**Setting the band gap of Al2GaInO6 (R3) with the biaxial strain in the (10-10) plane: a worked example**

The target is a band gap of 3.34 eV for Al2GaInO6 (R3). A deviation of up to 0.01 eV is acceptable. We change the biaxial strain in the (10-10) plane and calculate with PBEsol in ABINIT 10.8.3. Keep in mind that only a few settings are available. They are -3.6, -2.4, -1.2 and 0 %.

First we try 0 %. We obtain 3.24 eV.

A result that is too low at the outermost setting leaves only one direction open. The subsequent run therefore used -2.4 %, for which the value was 3.41 eV.

The last two runs define a straight line. That line hits the target near -1.4 %. We run at -1.2 %, the nearest setting, and obtain 3.35 eV.

This result is within the tolerance. No more runs are needed.